Finding the strain along [111] under uniaxial stress that gives ZnSe (zinc blende) a chosen transverse strain

The aim is to find the strain along [111] under uniaxial stress at which ZnSe (zinc blende) has a transverse strain of 0.51 %, within 0.05 %. Method: PBEsol in VASP 6.6.1. The available settings are -2, -1, +1 and +2 %, and no others can be run.

First run: +2 %, result -0.48 %. +1 % comes next, because a crystal that is stretched in one direction usually shrinks across it and the value so far is too low. It gives -0.24 %.

A linear estimate from the last two runs puts the target near -2.1 %. The closest setting, -2 %, gives 0.52 %. The result lies within the tolerance, so no further run is needed.